Calculations with PBEsol in VASP 6.6.1 are run on 9 crystals that contain oxygen, one after the other, until one has a density of 5.8 g/cm³ within 0.2 g/cm³.

We already have the mean atomic mass for every candidate, as follows.

| candidate | structure | mean atomic mass (u) |
|---|---|---|
| Li2MoGeO6 | R-3 | 27.8 |
| MgCo4O5 | I-4m2 | 34.0 |
| Hf2SnPb3O9 | P3m1 | 82.8 |
| Sr6GeSnO2 | Pmma | 74.9 |
| LiHf2InO6 | R3 | 57.5 |
| Na2TiWO6 | R3 | 37.4 |
| BaO2 | Pnma | 56.4 |
| NaLaTiSnO6 | P4/mmm | 42.4 |
| PbSbNO2 | P4/mmm | 75.0 |

The choice is guided by earlier results for crystals that contain oxygen. In these, the density is mostly higher where the mean atomic mass is higher. MgCo4O5 is calculated first. The density is 5.2 g/cm³. Too low. Next is NaLaTiSnO6, whose mean atomic mass is higher at 42.4 u. The result is 5.7 g/cm³. This is the crystal sought. The search ends after two runs.